The question is which of 9 films with (001) faces reaches an electron affinity of 3.572 eV, to within 0.100 eV. Each candidate is calculated separately with r2SCAN, using GPAW. From earlier calculations, the band gap of every candidate is already known:

```
candidate	crystal structure	film	band gap (eV)
KNaTe(001)	Pnma	13.9 Å	2.38
BaO2(001)	I4/mmm	10.1 Å	2.79
Ge(001)	diamond	4.3 Å, H-capped	2.60
ZrTiO4(001)	C2/m	7.2 Å	3.32
In2AsP(001)	P2_13	3.7 Å	2.04
Rb2CuBr2Cl2(001)	Cmce	7.1 Å	1.04
SrWO4(001)	I4_1/a	8.9 Å	4.82
BaMoS4(001)	I4_1/a	12.2 Å	1.44
AgReO4(001)	I4_1/a	5.7 Å	2.25
```

The choice is guided by earlier results for films with (001) faces. In these, the crystals with a larger band gap mostly have a smaller electron affinity.

1. The first calculation is for BaO2(001) and gives 1.798 eV.
2. To raise the result, we choose a smaller band gap. The candidate BaMoS4(001) (1.44 eV) gives 4.609 eV.
3. Linear estimate from the last two results: band gap about 1.94 eV. The nearest remaining candidate, In2AsP(001) at 2.04 eV, gives 3.580 eV.

The result lies within the tolerance around the target, which makes this crystal the answer to the search.